Of 10 point defects in crystals that contain niobium, I want the one whose change in volume per atom is -1.21 %, within 0.10 %. Calculations with rev-vdW-DF2 in VASP are done for one candidate at a time. The distance to the site's neighbours of each candidate is known from earlier calculations and is listed below.

| candidate | crystal structure | defect | mean distance to neighbours (Å) |
|---|---|---|---|
| NbSe2 | P6_3/mmc | I-doped, cell of 24 atoms | 2.8479 |
| NbMo3Se8 | P-6m2 | As-doped, cell of 36 atoms | 2.5511 |
| NbWSe3S | P3m1 | 4.17% As | 2.5588 |
| NbWSe2S2 | P3m1 | Mo-doped, cell of 24 atoms | 2.4963 |
| NbReW2S8 | Pmm2 | Ta-doped, cell of 24 atoms | 2.4527 |
| NbMoSe3S | P3m1 | Fe-doped, cell of 36 atoms | 2.4517 |
| NbInTl4S6 | Cm | 16.7% P | 2.4061 |
| NbWTe2Se2 | P3m1 | 16.7% V | 2.6254 |
| NbSbI | P-6m2 | 25% Te | 2.7619 |
| NbMo3Se4S4 | Pm | 25% Sb | 2.9165 |

The choice is guided by earlier results for point defects in crystals that contain niobium. In these, crystals with a larger distance to the site's neighbours mostly also have a larger change in volume per atom. NbSbI with 25% Te is calculated first and gives 0.43 %. That is too high, so the next candidate should have a smaller distance to the site's neighbours: NbWSe3S with 4.17% As, with 2.5588 Å. It gives -0.21 %. The result is above the target. I turn to a crystal with a smaller distance to the site's neighbours, Fe-doped NbMoSe3S (2.4517 Å), which gives -1.21 %. That matches the target of -1.21 %, and the search stops after three runs.